Adjusting shear strain between [001] and [010] to reach a set mean nearest-neighbour distance for Al2Ga3Sb3As2 (Imm2)

Task: find the shear strain between [001] and [010] at which the mean nearest-neighbour distance of Al2Ga3Sb3As2 (Imm2) reaches 2.518 Å, within 0.001 Å. Calculations use PBEsol in VASP. The search is confined to 0, +1.8, +3.6 and +5.4 %, since runs are possible at these settings only.

A first run at 0 % gives a value of 2.524 Å.

Setting +3.6 % was chosen next. The first run, at the end of the available range, had given a value above the target, which leaves only settings on one side. The run with +3.6 % gives 2.518 Å. The search ends here, since the result is close enough to the target. Total: two runs.